Which of 10 crystals of space group P-4m2 has a mean nearest-neighbour distance of 2.573 Å, within 0.030 Å? We calculate the mean nearest-neighbour distance with PBE in VASP, one candidate at a time. The mean atomic mass of each candidate is already known and is listed below.

| candidate | mean atomic mass (u) |
|---|---|
| Y2AlInN4 | 47 |
| Fe2Ni3Au3 | 110 |
| CuAgCl2 | 61 |
| La2InNiSb4 | 117 |
| SnGeSiC | 58 |
| Hf3SnO8 | 65 |
| Al3C2F | 21 |
| NbGe2Sn | 89 |
| Zn3CdTe2S2 | 78 |
| KNaPbP2 | 66 |

The choice is guided by earlier results for crystals of space group P-4m2, in which a higher mean atomic mass mostly goes with a larger mean nearest-neighbour distance. The first candidate is Fe2Ni3Au3, and its mean nearest-neighbour distance comes out as 2.640 Å. The result lies above the target, so we pick NbGe2Sn, whose mean atomic mass of 89 u is lower. Its result is 2.593 Å. That is within the tolerance, so the search ends with this crystal.